From a set of 8 crystals that contain lanthanum, a crystal with a band gap of 2.332 eV, within 0.070 eV, is to be found by successive SCAN calculations with VASP 6.6.1. Values of the formation energy from earlier calculations are given below for all candidates.

```
candidate	structure	formation energy (eV/atom)
LaLuO3	R-3c	-3.8254
La3AgGeS7	P6_3	-1.7812
La2HS2F	P-6m2	-2.6658
LaScAl2O6	P-3m1	-3.4673
LaCl3	Fm-3m	-2.4562
KLaTi2O6	Amm2	-3.4497
BaLaTiAlO6	F-43m	-3.5558
Li3La	Cu3Au type	0.2647
```

Candidates are selected on the basis that, for crystals that contain lanthanum, earlier results mostly link a higher formation energy with a smaller band gap.

1. The search begins with La2HS2F, for which a band gap of 2.429 eV is calculated.
2. The value exceeds the target, so a candidate with a higher formation energy is chosen. For La3AgGeS7 (-1.7812 eV/atom), 2.309 eV is obtained.

This result is within the tolerance, so this crystal was identified as the one sought.